## Finding the right pressure for a chosen band gap in GaSe (P6_3/mmc)

The aim is to find the pressure that gives GaSe (P6_3/mmc) a band gap of 0.19 eV, within 0.03 eV. This is worked out with a series of calculations using PBEsol in the unnamed code. The choice is limited to the settings that can actually be calculated, namely 0, 1.8, 4.2 and 9 GPa.

A first calculation at 0 GPa yields 0.82 eV.
The opening run sat at one end of the range of settings, and its value was too high. With only one direction left to explore, we move to 4.2 GPa, which produces 0.55 eV.
A straight line through the last two runs reaches the target at about 9.8 GPa. The nearest available setting is 9 GPa, which gives 0.21 eV.
That is close enough, and the search ends.